This part of the data set records a search for the biaxial strain in the (001) plane that brings the minimum direct gap of AlGa2P3 (I-4m2) to 2.0 eV, to within 0.1 eV, using calculations with HSE06@PBE in GPAW 26.7.0. The crystal structures used here had already been relaxed with PBEsol before these calculations were run. Calculations in this data set can be run only at 0, +1, +2 and +3 %, and no intermediate settings are available.

A first calculation at 0 % returns 2.5 eV. The search began at one end of the settings, where the result turned out too high. Only one direction was left open after that, and the following run, at +1 %, gave 2.3 eV. The previous step was in the right direction but too small. A run further on, at +2 %, returns 2.2 eV. That step moved toward the target without reaching it. Going further in the same direction, the run at +3 % gives 2.0 eV. That result lies close enough to the target of 2.0 eV, and no further runs were needed.